### Searching among crystals of space group Cm for a crystal with a chosen volume per atom

Target for this search: a volume per atom of 25.8 Å³, within 0.7 Å³, among 11 crystals of space group Cm. Candidates are calculated in turn with PET-MAD-S 1.6 in UPET 0.3.1. The table gives the known mean atomic mass of every candidate.

| candidate | mean atomic mass (u) |
|---|---|
| Al5GaN6 | 24 |
| Ge3Sn | 84 |
| KLaC2O6 | 30 |
| Hf2Si3GeN8 | 45 |
| Al2GaAuSb4 | 101 |
| YSc2Ga3N6 | 39 |
| Ir3Te2Se4 | 128 |
| Cd4TeS3 | 84 |
| TaNb5Sb6 | 115 |
| AlInP2 | 51 |
| Si12Ge3Sn | 42 |

For crystals of space group Cm, earlier results indicate that volume per atom is mostly larger where mean atomic mass is higher. The search uses this to pick candidates.

The search begins with Al2GaAuSb4, which gives 29.3 Å³. Since the result is above the target, Ge3Sn is chosen next for its lower mean atomic mass of 84 u. Its result is 26.0 Å³. The search is complete after two runs, since this crystal meets the target.